## Choice of thickness of a hydrogen-capped film with (110) faces for a target minimum direct gap in SiC (zinc blende)

This entry determines, by LDA calculations in GPAW 26.7.0, the thickness of a hydrogen-capped film with (110) faces at which SiC (zinc blende) attains a minimum direct gap of 1.938 eV within 0.040 eV. Before these calculations I relaxed the crystal structures with a different method, PBEsol. Only the settings 4.6, 6.2, 7.7 and 9.3 Å are open to calculation.

A first calculation at 4.6 Å yields 2.767 eV. I began at an extreme setting, and the value came out too high. That leaves the settings on a single side, and of these I take 7.7 Å next. The result is 2.115 eV.

The change was in the right direction but too small, so I take 9.3 Å next and obtain 1.956 eV. With this value inside the tolerance, the search is complete after three runs.